## Finding the biaxial strain in the (0001) plane that gives Pt3Ru5 (P-6m2) a wanted mean nearest-neighbour distance

At which biaxial strain in the (0001) plane does Pt3Ru5 (P-6m2) have a mean nearest-neighbour distance of 2.6592 Å, within 0.0004 Å? We answer this question with r2SCAN calculations in VASP 6.6.1. Only the settings 0, +0.8, +1.6 and +2.4 % are open to us for calculations.

At 0 %, our first run yields 2.6520 Å. The current value is too low, and stretching a crystal usually moves its atoms apart. The next setting is therefore +0.8 %. It returns 2.6581 Å. We keep the direction of the last step and go further, to +2.4 %, where we get 2.6602 Å. The last two runs suggest, by a straight line, that the target lies at about +1.64 %. We therefore run at +1.6 %, the closest available choice, and get 2.6591 Å. The search stops here, with four runs in total, because this value matches 2.6592 Å closely enough.